The 15 candidates are crystals of space group Imm2 that contain lead, and the aim is a volume per atom of 34.86 Å³ within 0.70 Å³. Calculations use r2SCAN in the unnamed code, one candidate per run. Known in advance for all candidates is the mean atomic mass, given in the following table.

```
candidate    mean atomic mass (u)
SrTi2PbO6                      49
InFe6Pb5                      124
BaTi2PbO6                      54
CaHf2PbO6                      70
SiGe5Pb4                      122
Si4Ge4PbC                      62
MgSn2Pb2Se5                   107
SrHf2PbO6                      75
Hf3Pb3N8                       91
CdWPb2O6                       81
BaHf2PbO6                      80
GeSn2Pb2                      145
SiGeSnPbO8                     46
ZrSi3Ge5Pb                     75
InFe2Pb                       108
```

The choice was guided by earlier results for crystals of space group Imm2 that contain lead: where the mean atomic mass is higher, the volume per atom is mostly larger as well.

1. BaHf2PbO6 is calculated first. Its volume per atom comes out as 14.47 Å³.
2. The result is too low, so a crystal with a higher mean atomic mass is taken next: GeSn2Pb2, with 145 u. It gives 35.32 Å³.

This crystal matches the target, so the search is stopped. Total: two runs.